We want the share of P replaced by As at which Al2B3P5 (Cm) has a lattice parameter b of 3.52 Å, within 0.01 Å. The calculations for this are done with PET-MAD-S 1.6+D3(BJ) in UPET 0.3.1. The available settings are 0, 40, 60, 80 and 100 %, and runs can only be done at these values.

At 40 %, the first calculation gives 3.45 Å. Too low. To see which way the value moves, we need a second run, this time at 60 %. It gives 3.47 Å.

Good direction, but not enough. We try 100 %, further on, which gives 3.58 Å. Following a straight line through the last two runs, the target should be at about 78 %. So we try 80 %, the nearest available setting, and get 3.53 Å. This falls within the tolerance, so the search is finished.